**Finding the biaxial strain in the (10-10) plane that gives AlGaCu2O4 (P-3m1) a chosen minimum optical phonon frequency**

The minimum optical phonon frequency of AlGaCu2O4 (P-3m1) is to be brought to 66.42 cm⁻¹, within 0.50 cm⁻¹, by choosing the biaxial strain in the (10-10) plane. PBEsol calculations in the unnamed plane-wave code are used. Runs can be made at 0, +1.2, +2.4 and +3.6 % only.

The first run, at 0 %, gives 61.99 cm⁻¹.

A result that is too low at an extreme setting leaves settings on one side only. The search therefore continued with +2.4 %. This run gave 70.02 cm⁻¹.

The last two runs define a straight line. It meets the target at about +1.3 %. The next run is at +1.2 %, the nearest setting. The result is 66.61 cm⁻¹.

This is within the tolerance, and the search ended.